The question here is which share of Ga replaced by In gives AlGa3As2P2 (Pm) a band gap of 0.426 eV, to within 0.007 eV. Calculations with PBE, run in Quantum ESPRESSO, are used to answer it. The possible settings for a run are limited to 0, 33.3, 66.7 and 100 %, so the answer has to be found among these values.

At 66.7 %, the starting point, the calculation gives 0.448 eV.
This is too high. One run does not show which way to move, so a second run is made at 100 %. It gives 0.430 eV.
With this the target of 0.426 eV is met within the tolerance, and the search is complete.